**Searching crystals of space group P-6m2 for a given transverse speed of sound**

We look among 12 crystals of space group P-6m2 for one whose transverse speed of sound is 0.78 km/s, to within 0.09 km/s. Each candidate is calculated separately with SevenNet-l3i5 in SevenNet 0.13.0.

Known beforehand, the mean atomic mass of the candidates:

```
candidate,mean atomic mass (u)
Co12PdIr3,86.89
AgAu2Pd,152.06
Ti2Se2O,53.94
AgAu2Sb,155.89
ZrMoN2,53.80
NbAlWC,78.93
In2CdSnO6,55.68
FeNiPt2,126.17
Al3Cu5,49.83
Li2Zn2AgAu,74.91
ZrHfN2,74.43
MgScInC,49.02
```

Among crystals of space group P-6m2, a higher mean atomic mass has mostly gone with a lower transverse speed of sound in earlier results, so the search uses that. The first crystal calculated is AgAu2Pd. Result: 1.41 km/s. Above target. Next is AgAu2Sb, with a higher mean atomic mass of 155.89 u. Result: 0.75 km/s. That settles it. This crystal is the one looked for.